Identification of a crystal with a given maximum zone-centre phonon frequency without LO shift among crystals of space group Cm

This section searches 11 crystals of space group Cm for a maximum zone-centre phonon frequency without LO shift of 542 cm⁻¹ within 30 cm⁻¹, calculating one candidate at a time with MACE-MPA-0 in MACE 0.3.16.

The following table lists the candidates together with their bulk modulus, taken from earlier calculations.

```
candidate   bulk modulus (GPa)
Sc2NbSbO8                146.2
Hf2Ta3CrC6               294.8
La4S5O                    59.2
GeSn3Pb4                  30.4
ZnCdHgTe3                 37.2
ZrSiN2O                   86.8
Zr2Hf4CN5                267.8
Al2InBAs4                 66.5
Si13Ge                    85.0
NiPd2Sn4                  88.8
GeSn2Pb3                  31.0
```

In earlier results for crystals of space group Cm, the bulk modulus and the maximum zone-centre phonon frequency without LO shift mostly rise together, a higher bulk modulus corresponding to a higher maximum zone-centre phonon frequency without LO shift. This trend directs the search.

The search begins with La4S5O. Its maximum zone-centre phonon frequency without LO shift is 424 cm⁻¹. The result falls short of the target. The next candidate is therefore NiPd2Sn4, whose bulk modulus is higher at 88.8 GPa. Its result is 191 cm⁻¹. Contrary to expectation, the calculation for NiPd2Sn4 moves the result away from the target. The bulk modulus is therefore not decisive by itself. The search is continued. Being below the target, the result points to a crystal with a higher bulk modulus. For Zr2Hf4CN5, with 267.8 GPa, the calculation gives 526 cm⁻¹. The crystal thus meets the target of 542 cm⁻¹, and no further candidate is examined.